**A search over pressure for a chosen density of HfTaNb2N4 (P2/m)**

The aim was to find the pressure at which the density of HfTaNb2N4 (P2/m) reached 12.003 g/cm³, within 0.020 g/cm³. This was done with LDA calculations in VASP 6.6.1. The calculations were restricted to the settings 0, 2.5, 5 and 10 GPa, and no other values were accessible.

A first run was made at 0 GPa and gave 11.844 g/cm³.

Because pressure raises the density, and the value obtained so far was too low, the appropriate next setting was 5 GPa. It gave 12.012 g/cm³. Since this fell within the tolerance, the search stopped after two runs.